Calculations with PBEsol in VASP 6.6.1 determine the shear strain between [110] and [001] at which LuMn4Al8 (I4/mmm) has a mean nearest-neighbour distance of 2.537 Å, to within 0.001 Å. The available settings are limited to 0, +1.2, +2.4 and +3.6 %.

The first run, at 0 %, gives 2.549 Å. Run one sat at the edge of the available settings and came out too high. With one side left to search, +1.2 % is next. Result: 2.543 Å. By a linear estimate the target lies at about +2.4 %. The next run is at the nearest available setting, +2.4 %: 2.537 Å. This is within tolerance. The search ends.